# Choosing a crystal with a set band gap from a group of crystals that contain silicon

This search looked for a crystal among 14 crystals that contain silicon with a band gap of 0.43 eV, within 0.09 eV. The band gap was computed one candidate at a time, with PBEsol in Quantum ESPRESSO 7.5. All crystals had first been relaxed with r2SCAN, and these structures were then used for the calculations.

The following table lists the candidates with their mean atomic mass, which did not need to be calculated.

| candidate | structure | mean atomic mass (u) |
|---|---|---|
| SiC | zinc blende | 20 |
| ZrPt3Si2Ge2 | Pm | 110 |
| Si3Ge3PbC | R3m | 65 |
| Si5Ge4PbC2 | Cm | 55 |
| HfTiSi2Ge2 | C2 | 71 |
| W3MoSi6Ge2 | C2/m | 80 |
| Hf5SiN8 | F-43m | 74 |
| SiGe5N8 | F-43m | 36 |
| SiC | P6_3mc | 20 |
| Si2Sn | Imm2 | 58 |
| Si3Ge2Sn3PbC3 | Cm | 69 |
| SiGe3O8 | Pmmm | 31 |
| SiGe | Iba2 | 50 |
| HfSiO4 | I4_1md | 45 |

Earlier results showed a trend for crystals that contain silicon: those with a higher mean atomic mass mostly had a smaller band gap. This guided which candidate was tried. For the first candidate, HfSiO4, the band gap was 3.39 eV. The value was too high. The next candidate therefore had a higher mean atomic mass: W3MoSi6Ge2, with 80 u, which gave 0.00 eV. The last two results, joined by a straight line, pointed to a mean atomic mass of about 76 u. The next candidate was therefore Hf5SiN8, with 74 u, and it gave 1.01 eV. After three runs, the search ended without a match. Based on the results so far and the rule that guided the search, the wanted crystal should have had a mean atomic mass between 74 u and 80 u, but none of the untried candidates fell in that range. The closest result was that of W3MoSi6Ge2, at 0.00 eV.